This section shows how the share of Ga replaced by B needed for a volume per atom of 8.415 Å³ in GaN (zinc blende) can be found by calculation. We accept a deviation of 0.300 Å³ and use MACE-MPA-0+D3(BJ) in MACE. It should be kept in mind that runs are possible at 0, 25, 50, 75 and 100 % and at no other settings.

The first run, at 75 %, gives 7.059 Å³. So far the result is too low. To find out which direction raises it, we try 25 % and obtain 9.694 Å³. The last two runs define a straight line, which crosses the target at approximately 49 %. At the nearest available setting, 50 %, we obtain 8.312 Å³. This is within the tolerance of the target, so the search ends here after three runs.